The question was at which biaxial strain in its plane the ionisation energy of ZrPbBr6 (single layer) would be 7.73 eV, with a tolerance of 0.02 eV. It was answered by runs with HSE06@PBE in GPAW. Before these calculations, all structures had been relaxed using r2SCAN. Calculations could be carried out only at -3, -1.5, 0, +1.5 and +3 %.

The first run, at 0 %, gave 7.59 eV.

The result fell short of the target, but one run alone did not indicate the direction. A second run at -1.5 % gave 7.51 eV.

A linear estimate from the last two runs gave about +2.6 %, and the calculation was therefore made at +3 %, the nearest setting, yielding 7.73 eV.

This was within the tolerance, and the search ended.